Target: a density of 4.986 g/cm³ ± 0.020 g/cm³ for AlGaO3 (R-3). The setting varied is biaxial strain in the (10-10) plane, and each run is a MACE-MPA-0 calculation in MACE 0.3.16. The available settings are limited to -2.4, -1.2, 0, +1.2 and +2.4 %.

Run 1 is at -1.2 % and gives 5.225 g/cm³. The current value is too high, and stretching a crystal usually lowers its density. The search therefore continued with 0 %, which produced 5.145 g/cm³. On a straight-line estimate the target falls at about +2.4 %, so the next run is at the nearest setting, +2.4 %. It gives 4.986 g/cm³. This is within the tolerance of the target, so the search ends here.